This exercise looks for an ionisation energy of 6.42 eV, within 0.08 eV, among 8 films that contain oxygen. Candidates are run one after the other with PBEsol in the unnamed plane-wave code.

The following table gives the mean nearest-neighbour distance of the candidates, taken from earlier calculations.

```
candidate       crystal structure                    film  mean nearest-neighbour distance (Å)
MgGeO3(10-11)                 R-3                   8.2 Å                               1.8566
WO3(100)                   P4/ncc                   7.9 Å                               1.7725
KBrO3(11-20)                  R3m                  14.8 Å                               1.8925
TiGeO4(010)                  Cmmm                  12.9 Å                               1.8629
LaBiO4(001)                  C2/c                   6.2 Å                               2.1385
ZrGe2O6(10-11)                  –  12 Å, O at the surface                               1.8752
YTaO4(110)                   C2/c                   4.7 Å                               1.9331
Hf2SO3(001)                     –  10 Å, S at the surface                               2.1368
```

Within films that contain oxygen, earlier results show that the ionisation energy is mostly lower when the mean nearest-neighbour distance is larger. Candidates are chosen with this in mind.

1. Starting with ZrGe2O6(10-11), we get 7.12 eV.
2. The value is too high. YTaO4(110), with a larger mean nearest-neighbour distance of 1.9331 Å, comes next and gives 6.39 eV.

With this result the target of 6.42 eV is met, and the search among the crystals is complete.